## Tuning the strain normal to the plane of ScFeBi2O6 (R3) by biaxial strain in the (0001) plane

This brief looks for the biaxial strain in the (0001) plane at which ScFeBi2O6 (R3) has a strain normal to the plane of 0.90 %, to within 0.10 %. The calculations use CHGNet 0.3.0 and are run with the chgnet package. For reference, the available settings are -1, -0.5, +0.5 and +1 %, and no others.

A first run is made at +0.5 %. The result is -0.50 %. The current value is too low. From physics, a crystal that is stretched in a plane usually gets thinner across it, so the search steps to -0.5 %. This gives 0.48 %. A linear estimate from the last two runs puts the target near -0.93 %. The closest setting that can be used is -1 %, and it gives 0.88 %. The value is now close enough to 0.90 %, and the search ends after three runs.